Target: a minimum direct gap of 0.9 eV, within 0.1 eV, among 10 films that contain selenium. Method: PBEsol in the unnamed plane-wave code, one candidate per run. Earlier calculations give the mean nearest-neighbour distance for every candidate, as the following table shows.

```
candidate           crystal structure                     film  mean nearest-neighbour distance (Å)
Zr5Ti5Se2O18(100)                   –  10 Å, Se at the surface                                 1.96
SnPbSe2(110)                        –   9 Å, Sn at the surface                                 2.81
ZnHgSeS(11-20)                    R3m                    4.1 Å                                 2.34
Cd4Se3S(010)                       Cm                    4.3 Å                                 2.50
Mg2PbSe3(001)                       –   9 Å, Mg at the surface                                 2.84
Cd4HgTe4Se(100)                  Imm2                    6.8 Å                                 2.71
Zr2Ge4SeO11(10-11)                  –  12 Å, Se at the surface                                 1.91
ZnSnTeSe(11-20)                   R3m                    6.1 Å                                 2.59
Cu2GeSe2S(100)                 Cmc2_1                    5.8 Å                                 2.27
MgZn4SeS4(11-20)                  R3m                    3.9 Å                                 2.26
```

The choice of candidates is guided by a trend seen in earlier results for films that contain selenium: where the mean nearest-neighbour distance is larger, the minimum direct gap is mostly smaller.

Candidate 1 is Zr2Ge4SeO11(10-11), giving 2.3 eV. The value is too high. We move to a larger mean nearest-neighbour distance and take Cd4Se3S(010) (2.50 Å), which gives 2.2 eV. The value is too high, so the search turns to a larger mean nearest-neighbour distance: Mg2PbSe3(001), at 2.84 Å, gives 0.7 eV. Joining the last two results by a straight line gives a mean nearest-neighbour distance of roughly 2.79 Å for the target. The nearest candidate left is SnPbSe2(110) (2.81 Å), and it gives 0.9 eV. The result matches the target of 0.9 eV within the tolerance, and this crystal is the one sought. The search ends after four runs.